Target effective hole mass of GaInP2 (Cm): search over share of In replaced by Al

Sought: the share of In replaced by Al at which GaInP2 (Cm) has an effective hole mass of 0.322 mₑ, within 0.006 mₑ. Calculated with r2SCAN in the unnamed plane-wave code. Calculations can be run at 0, 33.3, 66.7 and 100 % only.

First run at 0 %: 0.209 mₑ. Because the first run, at the end of the range, already came out too low, the search moves to the remaining side and continues with 66.7 %: 0.299 mₑ.

Right direction, too short a step. The next run, at 100 %, gives 0.319 mₑ. This is within the tolerance. The search is complete after three runs.